Maximum zone-centre phonon frequency without LO shift of NbAu2 (P6/mmm) as a function of pressure

For NbAu2 (P6/mmm), the pressure that gives a maximum zone-centre phonon frequency without LO shift of 185.2 cm⁻¹ within 1.0 cm⁻¹ is determined with HSE06, using the unnamed code. No settings other than 0, 4, 8 and 12 GPa can be used for runs.

The initial calculation is performed at 0 GPa and yields 170.5 cm⁻¹.

The first run was made at one end of the available settings, and its value was too low. Only settings on one side remain, so 8 GPa was run next. It gave 184.8 cm⁻¹. With this, 185.2 cm⁻¹ is reached within the tolerance, and no further setting is tried.